This section looks for a crystal among 13 crystals of the CdI2 type whose Fermi velocity is 5.76 ×10⁵ m/s, within 0.10 ×10⁵ m/s. Candidates are calculated one after another with MS2 in GPAW. Before these calculations, the crystal structures had been relaxed with PBE+D3(BJ). The mean atomic mass is already known for every candidate and is listed below.

| candidate | mean atomic mass (u) |
|---|---|
| TiTe2 | 101.02 |
| ZrTe2 | 115.47 |
| VTe2 | 102.05 |
| HfTe2 | 144.56 |
| NbS2 | 52.34 |
| TaS2 | 81.69 |
| VS2 | 38.35 |
| IrTe2 | 149.14 |
| TaSe2 | 112.96 |
| IrSe2 | 116.72 |
| TiSe2 | 68.60 |
| MoS2 | 53.36 |
| GeSe2 | 76.86 |

Earlier results for crystals of the CdI2 type show that those with a higher mean atomic mass mostly have a higher Fermi velocity. This guides the choice of candidates.

1. A first calculation for NbS2 yields a Fermi velocity of 4.95 ×10⁵ m/s.
2. That is too low, so a crystal with a higher mean atomic mass comes next: TaS2, with 81.69 u. It gives 5.69 ×10⁵ m/s.

That makes it the crystal sought, and the search stops after two runs.